Task: find the shear strain between [001] and [100] at which SrTi2PbO6 (Pmm2) has a band gap of 2.095 eV (tolerance 0.008 eV). Calculations are run with PBEsol in VASP. Runs are possible only at the following settings: 0, +1.5, +3 and +4.5 %.

The search begins at 0 %, which gives 2.046 eV. +3 % was chosen next, because the first run, made at one end of the range, had given a value that was too low and left settings on only one side. It gave 2.112 eV. The target lies between the results at 0 % and +3 %, so +1.5 % is taken next. It gives 2.073 eV. No setting meets the tolerance. The target of 2.095 eV lies between the results for +1.5 % and +3 %, which are neighbouring settings, but neither result is close enough. The closest is +3 %, with 2.112 eV. A straight line between the two results reaches the target at about +2.3 %.